I ask at which biaxial strain in the (001) plane the density of Na2S (antifluorite) reaches 1.883 g/cm³, within 0.005 g/cm³, and answer this with r2SCAN+D4 calculations in VASP. I could only run calculations at -2, -1, 0, +1 and +2 %, so the answer is restricted to these settings.

At 0 %, the first calculation yields 1.910 g/cm³. At this point my result was too high. It is known that stretching a crystal usually lowers its density, so the next setting I chose was +1 %, and it yielded 1.885 g/cm³. This matches the target of 1.883 g/cm³ within the tolerance, so I stopped the search after two runs.